The question is which of 11 crystals that contain strontium has an effective hole mass of 1.2 mₑ, within 0.1 mₑ. To answer it, the effective hole mass is calculated with PBE in GPAW, one candidate after the other.

For each candidate, the band gap is already available from earlier calculations.

\begin{tabular}{lr}
\hline
candidate & band gap (eV) \\
\hline
SrO (rock salt) & 3.37 \\
Sr2ZrO4 (I4/mmm) & 3.23 \\
Sr2TiSnO6 (Fm-3m) & 3.08 \\
SrZn2N2 (P-3m1) & 0.48 \\
Sr2ZrSnO6 (Amm2) & 2.39 \\
Sr3Hf2SnO9 (P4/mmm) & 2.79 \\
SrTe (rock salt) & 1.83 \\
BaSrTi2O6 (Cm) & 2.37 \\
Rb2Sr2I3Cl3 (Pmmm) & 3.56 \\
Sr3HfTi2O9 (P-3m1) & 2.23 \\
Sr2BiAsO6 (I4/m) & 1.53 \\
\hline
\end{tabular}

Within crystals that contain strontium, those with a larger band gap have mostly shown a larger effective hole mass in earlier results, and this guides the search.

1. The first candidate is Sr2ZrO4, and its effective hole mass comes out as 1.5 mₑ.
2. Since the value is too high, we turn to Sr3Hf2SnO9, with a smaller band gap of 2.79 eV. The result is 1.4 mₑ.
3. Next comes SrTe, whose band gap of 1.83 eV is closest to the linear estimate of 1.91 eV. Its result is 0.4 mₑ.
4. A linear estimate from the last two results places the target near a band gap of 2.60 eV. The closest remaining candidate is Sr2ZrSnO6 (2.39 eV), which yields 1.4 mₑ.
5. A linear estimate based on the last two results points to a band gap of about 2.28 eV, and Sr3HfTi2O9, the nearest remaining candidate at 2.23 eV, yields 1.2 mₑ.

This is the crystal that was sought, and no further candidates need to be checked.